At which biaxial strain in the (111) plane does the volume per atom of MgO (rock salt) reach 9.024 Å³, within 0.030 Å³? Calculations with WC in ABINIT answer this. Runs are possible only at -3.6, -2.4, -1.2 and 0 %.

A first calculation at 0 % yields 9.388 Å³.

So far the value is too high. It is known that stretching a crystal usually gives it more volume. This points to −2.4 % as the next setting. The result is 9.018 Å³.

The result is close enough to the target. No further runs are needed.

An exact value of 9.024 Å³ would lie at about −2.36 %, by interpolation between the runs.